# Candidates from crystals of four elements for a required density

Candidates: 10 crystals of four elements. Wanted: a density of 6.3 g/cm³, allowing 0.2 g/cm³. Each is calculated in turn with LAK in VASP. Before starting, the mean atomic mass of each crystal is available, as follows.

| candidate | structure | mean atomic mass (u) |
|---|---|---|
| Y2AsPO8 | I-4m2 | 34 |
| NiPdPt2Si4 | Pm | 83 |
| Ca2ZrPbO6 | Fm-3m | 47 |
| BaHf2PbO6 | P4/mmm | 80 |
| TaNbCN | P4/mmm | 75 |
| ZrTiPb2O6 | I4mm | 65 |
| ZrHf2GeO8 | P-42m | 54 |
| HfTiCN | P4/mmm | 63 |
| SnPbSbP | R3m | 120 |
| ZnIn2SnN4 | Pm | 59 |

Within crystals of four elements, earlier results suggest that a higher mean atomic mass mostly means a higher density. Candidates picked with that in mind.

1. Started with HfTiCN. Its density comes out at 9.4 g/cm³.
2. Going to a lower mean atomic mass because the value is too high: Y2AsPO8, mean atomic mass 34 u, result 4.5 g/cm³.
3. A straight line through the last two results puts the target at a mean atomic mass of about 45 u. Nearest of those left is Ca2ZrPbO6, at 47 u, and it gives 5.4 g/cm³.
4. From a linear estimate the target should lie at a mean atomic mass of about 60 u. The nearest candidate still untried is ZnIn2SnN4, at 59 u, which gives 6.4 g/cm³.

Target reached: ZnIn2SnN4 gives 6.4 g/cm³. Done in four runs.